Searching crystals of four elements for a wanted Debye temperature

Using HISS in the unnamed plane-wave code, I compute the Debye temperature of one candidate after another among 12 crystals of four elements until one is at 375.3 K to within 20.0 K.

Earlier calculations give the following volumes per atom for the candidates:

```
candidate,volume per atom (Å³)
Sr2NiCuP2 (P-6m2),20.18
MgAg2SiSe4 (I-42m),25.13
Ti4NiPt3Ge4 (P-43m),16.53
HfVSn2O8 (Immm),11.41
LiGa2AgSe4 (I-4),23.90
Sr2NiCuAs2 (P-6m2),21.86
TiZn2GeO6 (R3),9.65
Ti2NiPtGe2 (P-4m2),15.86
Ti2SiGeO8 (I-4m2),9.83
Mg2AlAgSe4 (I-42m),25.37
Nb3V3CoRh (R3),14.56
Al3BAs2P2 (Fmm2),18.89
```

Earlier results for crystals of four elements show that those with a larger volume per atom mostly have a lower Debye temperature. I use this to choose the next candidate.

For Sr2NiCuAs2, the first candidate, the result is 305.2 K.

That falls short, so I went to a smaller volume per atom with Al3BAs2P2 (18.89 Å³): 547.9 K.

The linear estimate from the last two results is a volume per atom of about 21.00 Å³. The closest remaining candidate is Sr2NiCuP2, at 20.18 Å³, which gives 361.2 K.

Close enough to 375.3 K. This is the one.